Calculations with PBEsol in GPAW were run on one candidate at a time to find which of 9 crystals of space group P1 had an effective hole mass of 1.28 mₑ, within 0.08 mₑ. The crystal structures had been relaxed with r2SCAN before these calculations.

For each candidate, band gap was available from earlier calculations and is shown here.

```
candidate,band gap (eV)
Hf2Sn2Te3Se4S,0.455
Pb2BiSb3S6O6,0.598
Al2GaInSb4,0.343
ScInSiGeO7,3.229
Mg3ZnSi2Sn2O12,2.217
Al2Ga4AsP5,1.487
Al2Ga4As3P3,1.274
PbBiSbS3O3,0.554
Al2Ga4As5P,1.068
```

For crystals of space group P1, earlier results indicated that effective hole mass mostly rose with band gap, with a larger band gap giving a larger effective hole mass. Candidates were chosen accordingly.

1. The first calculation, for ScInSiGeO7, gave 2.20 mₑ.
2. The value was too high. The search moved to a smaller band gap with Mg3ZnSi2Sn2O12 (2.217 eV), which gave 2.69 mₑ.
3. Contrary to the rule of thumb, Mg3ZnSi2Sn2O12 moved the result away from the target. This showed that band gap alone did not decide the outcome, and the search went on. To bring the value down toward the target, Pb2BiSb3S6O6 was taken next for its smaller band gap of 0.598 eV. The result was 1.28 mₑ.

This crystal met the tolerance, and the search ended with it. In total, three runs were made.